**Search over pressure for the wanted minimum direct gap of BN (wurtzite)**

The question for BN (wurtzite) is at which pressure its minimum direct gap reaches 9.82 eV, within 0.01 eV. We are answering it with GFN1-xTB calculations in tblite. Only 0, 2, 4 and 8 GPa are open to us as settings for the runs.

First up is the run at 0 GPa, which gives 9.66 eV.
A value that is too low from the very end of the range narrows things down to one side. Our next run therefore used 2 GPa, and it returned 9.70 eV.
The linear estimate from the two most recent runs is about 8.0 GPa, so we went to the nearest available setting, 8 GPa. That gives 9.82 eV.
With that inside the tolerance, we can stop. The search used three runs altogether.